Problem: at which biaxial strain in the (001) plane does the density of HfTi3O8 (C2/m) reach 5.52 g/cm³, within 0.01 g/cm³? Calculations with PET-OMat-S in UPET answer this. Only the following settings are available for calculation: 0, +1.2, +2.4 and +3.6 %.

Starting at 0 % gives 5.57 g/cm³. The last result is too high, and stretching a crystal usually lowers its density. Accordingly, +2.4 % is tried next. It yields 5.47 g/cm³. A straight line through the last two runs reaches the target at about +1.2 %. The nearest available setting is +1.2 %, which gives 5.52 g/cm³. With 5.52 g/cm³ at +1.2 %, the condition is fulfilled after three runs.